Finding the share of S replaced by Se for a set formation energy in SnS2 (Fd-3m)

At which share of S replaced by Se does the formation energy of SnS2 (Fd-3m) come to -0.353 eV/atom, within 0.004 eV/atom? Calculations with PBEsol in the unnamed code answer this. Only the settings 0, 25, 62.5, 87.5 and 100 % are available for this search.

At 25 %, the first calculation gives -0.417 eV/atom.

This is below the target. One run does not show which way to move, so a second run follows at 0 %. It gives -0.445 eV/atom.

The last two runs, joined by a straight line, point to about 82 %. The search takes 87.5 %, the nearest available, and obtains -0.354 eV/atom.

This lies within the tolerance, so the search stops here.

The table that follows collects the runs described above in chronological order.

\begin{tabular}{lr}
\hline
share replaced (\%) & formation energy (eV/atom) \\
\hline
25 & -0.417 \\
0 & -0.445 \\
87.5 & -0.354 \\
\hline
\end{tabular}